Among 11 crystals of the CsCl type, one with an elastic constant C12 of 33.6 GPa within 6.0 GPa is sought. PBEsol calculations in Quantum ESPRESSO treat one candidate at a time. Earlier calculations provide the formation energy for all candidates, as shown here.

| candidate | formation energy (eV/atom) |
|---|---|
| FePt | -0.024 |
| CuPd | -0.114 |
| GaNi | -0.407 |
| ScRu | -0.490 |
| VRe | -0.355 |
| VCr | -0.086 |
| WSi | 0.055 |
| ZnNi | -0.251 |
| MgAu | -0.595 |
| NbW | -0.051 |
| CaHg | -0.626 |

Earlier results for crystals of the CsCl type show that those with a higher formation energy mostly have a higher elastic constant C12. This trend guides the choice of candidates, and it applies only to crystals of the CsCl type. A first calculation for GaNi yields 166.9 GPa. This is too high, so a crystal with a lower formation energy is next: CaHg, with -0.626 eV/atom. It gives 32.1 GPa. The value lies within the tolerance, so this crystal is the answer to the search.